### Determination of the biaxial strain in the (010) plane at which TiBr2F2 (Cmmm) attains a specified density

For TiBr2F2 (Cmmm), the biaxial strain in the (010) plane is to be found at which the density equals 3.164 g/cm³ within 0.010 g/cm³. Runs are made with MACE-MPA-0+D3(BJ) in MACE. Only the settings -0.8, 0, +0.8 and +1.6 % can be used for runs.

The initial run is carried out at +1.6 % and gives 3.136 g/cm³. A value that is too low has been obtained up to this point. Given that stretching a crystal usually lowers its density, the next run is made at +0.8 %. The result is 3.184 g/cm³. Although the target of 3.164 g/cm³ lies between the results for the adjacent settings +0.8 % and +1.6 %, both results are outside the tolerance, and the search is closed without a match. The closest value, 3.184 g/cm³, is obtained at +0.8 %. Interpolating linearly between the two results gives about +1.13 % for the target.